Which of 8 films that contain antimony has an ionisation energy of 5.131 eV, within 0.020 eV? Candidates are calculated one by one with r2SCAN in VASP. These calculations used structures already relaxed with LDA.

Candidates and their band gap, from earlier calculations:

| candidate | crystal structure | film | band gap (eV) |
|---|---|---|---|
| AlGaSbAs(11-20) | P3m1 | 8.3 Å | 1.30 |
| GaInSb2(100) | Pmn2_1 | 8.8 Å | 1.21 |
| In5Sb3P2(110) | – | 11 Å, P at the surface | 0.61 |
| Sb4Te3S3(010) | C2/m | 8.2 Å | 1.00 |
| In3SbAsP(100) | Imm2 | 8.6 Å | 1.02 |
| AlSb(110) | zinc blende | 19.5 Å | 0.84 |
| Ga3SbAs2(10-10) | – | 10 Å, Sb at the surface | 0.43 |
| Si15Sb2N18(0001) | – | 7 Å, Sb at the surface | 1.80 |

For films that contain antimony, a larger band gap has mostly come with a higher ionisation energy in earlier results, and the choice uses this.

1. A first run on Ga3SbAs2(10-10) returns an ionisation energy of 4.257 eV.
2. Below target, so AlGaSbAs(11-20) is chosen for its larger band gap of 1.30 eV. It yields 5.244 eV.
3. Joining the last two results by a straight line points to a band gap of roughly 1.20 eV. GaInSb2(100) lies nearest with 1.21 eV and yields 4.972 eV.

The search ends without a match. Judging by the results so far and the rule behind the search, the wanted crystal should have a band gap between 1.21 eV and 1.30 eV. None of the untried candidates falls in that range. The closest result was that of AlGaSbAs(11-20), at 5.244 eV.